Adjustment of strain along [010] under uniaxial stress to reach a specified volume per atom for Zn3P2O8 (P2_1/c)

This search addresses the strain along [010] under uniaxial stress at which Zn3P2O8 (P2_1/c) attains a volume per atom of 12.35 Å³ (tolerance 0.01 Å³), using UPET 0.3.1 at the PET-OMAD-S level. Runs could be performed at -1, 0, +1 and +2 % only.

The search is started at -1 %, where 12.31 Å³ is obtained.

+1 % was tried next, because the value so far was too low and stretching a crystal usually gives it more volume. It gave 12.39 Å³.

A linear estimate from the last two runs places the target near 0.0 %, so the closest available setting, 0 %, is used next and yields 12.35 Å³.

With this value, the target of 12.35 Å³ is reached within the tolerance after three runs, and the search was stopped.